A screen of crystals that contain germanium by mean nearest-neighbour distance

Which of 9 crystals that contain germanium has a mean nearest-neighbour distance of 3.232 Å, within 0.040 Å? The mean nearest-neighbour distance is calculated with PBEsol in the unnamed code, one candidate at a time.

Each candidate's mean atomic mass is known from the start and appears in the following table.

```json
[
  {"candidate": "MgTiGeO5 (Amm2)", "mean atomic mass (u)": 28.1},
  {"candidate": "CaAlGe (P-6m2)", "mean atomic mass (u)": 46.6},
  {"candidate": "Zr2Si3GeO12 (P2)", "mean atomic mass (u)": 29.5},
  {"candidate": "YMgGe (P6_3/mmc)", "mean atomic mass (u)": 61.9},
  {"candidate": "SiGeSn2O8 (I-4m2)", "mean atomic mass (u)": 38.8},
  {"candidate": "Pt2Ge (I4/mmm)", "mean atomic mass (u)": 154.3},
  {"candidate": "Ti4Pt4Si3Ge (P-43m)", "mean atomic mass (u)": 94.1},
  {"candidate": "SiGe2Sn (P-4m2)", "mean atomic mass (u)": 73.0},
  {"candidate": "Cs2GePbI6 (Fm-3m)", "mean atomic mass (u)": 130.7}
]
```

To choose among the candidates, we use what earlier results for crystals that contain germanium show: a higher mean atomic mass mostly comes with a larger mean nearest-neighbour distance. The first calculation, for CaAlGe, gives a mean nearest-neighbour distance of 2.712 Å. Since the result lies below the target, we turn to a crystal with a higher mean atomic mass. This is SiGe2Sn, at 73.0 u, and it gives 2.482 Å. Contrary to the rule of thumb, SiGe2Sn takes the value further from the target. Clearly the mean atomic mass is not the only factor, and we go on. Since the result lies below the target, we turn to a crystal with a higher mean atomic mass. This is Cs2GePbI6, at 130.7 u, and it gives 3.209 Å. This is close enough to 3.232 Å, so this crystal is the answer to the search.